Target: a volume per atom of 21.00 Å³ within 0.50 Å³. Candidates: 13 crystals that contain palladium. Calculations: PBE, Quantum ESPRESSO 7.5, one at a time.

Each candidate, with its mean atomic mass, which is already known:

| candidate | structure | mean atomic mass (u) |
|---|---|---|
| Co2PdRuGe2 | P-6m2 | 78 |
| FeCoNiPd | Pmmm | 70 |
| La2PdSiO6 | P4/mmm | 51 |
| PdGe | P6_3/mmc | 90 |
| LiFePd2O4 | C2/m | 42 |
| Ni5Pd | P-6m2 | 67 |
| LaInPd | P-62m | 120 |
| PdBi | Cmc2_1 | 158 |
| YPd2B2C | I4/mmm | 56 |
| Ni2Pd2Si3Ge | Pm | 61 |
| MnPdAs | P-62m | 79 |
| PdSeS | P2_13 | 72 |
| SrPd2Sb2 | P4/nmm | 109 |

Trend for crystals that contain palladium from earlier results: higher mean atomic mass, mostly larger volume per atom. The candidates are chosen accordingly. The first candidate is LaInPd. Its volume per atom: 24.51 Å³. Too high, so a crystal with a lower mean atomic mass is next: SrPd2Sb2, with mean atomic mass 109 u. It gives 24.03 Å³. The result exceeds the target. Next: MnPdAs, whose mean atomic mass is lower (79 u). Result: 16.10 Å³. Linear estimate from the last two results: mean atomic mass about 98 u. Closest remaining candidate: PdGe, at 90 u. Result: 20.73 Å³. The result matches the target 21.00 Å³, so this is the crystal looked for. The search stops after four runs.